Search over pressure for a target mean nearest-neighbour distance in TiSnTe4 (P-3m1)

We have been determining, by calculation with LDA in SIESTA, which pressure gives TiSnTe4 (P-3m1) a mean nearest-neighbour distance of 2.8023 Å to within 0.0020 Å. Only the settings 0, 1.5, 3, 4.5 and 6 GPa were available for runs, and no values between them have been computed.

The search opened with a run at 0 GPa, which gave 2.8493 Å. The value obtained so far was too high, and since pressure usually brings the atoms closer together, the search moved to 1.5 GPa, which gave 2.8358 Å. Because the last step was too short, we took the next one further in the same direction, to 3 GPa, and obtained 2.8236 Å. From a linear estimate based on the last two runs we expected the target at about 5.6 GPa, so we ran at 6 GPa, the closest setting available, and obtained 2.8024 Å. The result matches the target of 2.8023 Å within the tolerance, and with four runs made the search was finished.